At which pressure does the volume per atom of KAgBr2 (P-3m1) come to 26.72 Å³, within 0.10 Å³? This was determined from PBEsol calculations in GPAW. It should be kept in mind that calculations are possible at 0, 1, 2 and 3 GPa and at no other settings.

Starting at 1 GPa, the result is 27.16 Å³. The value so far is too high. Since pressure lowers the volume per atom, the next run uses 2 GPa, which gives 26.42 Å³. The closest result is 26.42 Å³, obtained with 2 GPa, and it is still outside the tolerance. The target of 26.72 Å³ lies between the results for 1 GPa and 2 GPa, which are neighbouring settings, so no further setting can be tried. Linear interpolation gives about 1.6 GPa as the point where the target would be reached.